Here's a search for the biaxial strain in the (001) plane at which GeO2 (rutile) has a band gap of 1.158 eV (tolerance 0.008 eV). All runs are PBE, done in GPAW. Runs are limited to -1, -0.5, 0, +0.5 and +1 %, and no other settings are available.

At 0 %, the first calculation comes out at 1.137 eV. That's too low, and from one run there's no telling which way to go, so the second run is at +1 %. It gives 1.070 eV. A straight-line fit to the last two runs points to about -0.31 %. The nearest setting is -0.5 %, with a result of 1.176 eV. The target of 1.158 eV falls between the results for -0.5 % and 0 %, two neighbouring settings, yet neither one is close enough. -0.5 % comes nearest at 1.176 eV. Interpolating linearly between them puts the target at roughly -0.27 %.